The aim is to locate the biaxial strain in the (100) plane for which Sb2Se3 (Pnma) has a band gap of 0.728 eV, accurate to 0.008 eV, and SIESTA 5.4.2 calculations at the PBE+D3 level serve this purpose. Before these calculations, all structures were relaxed using PBE+D3(BJ). In practice this question can only be addressed at 0, +1.5, +3 and +4.5 %, since these are the only settings at which runs are possible.

At 0 %, the initial calculation yields 0.882 eV. A value that is too high at the very end of the range leaves only the settings on one side to be tried, and the search accordingly moved to +1.5 %, where the result was 0.879 eV. The last step went in the right direction but not far enough, so the next run is made further on, at +3 %, giving 0.855 eV. The previous step fell short, though in the correct direction, and a run at +4.5 % beyond it gives 0.732 eV. As this result falls within the tolerance around the target of 0.728 eV, the search stopped at this point.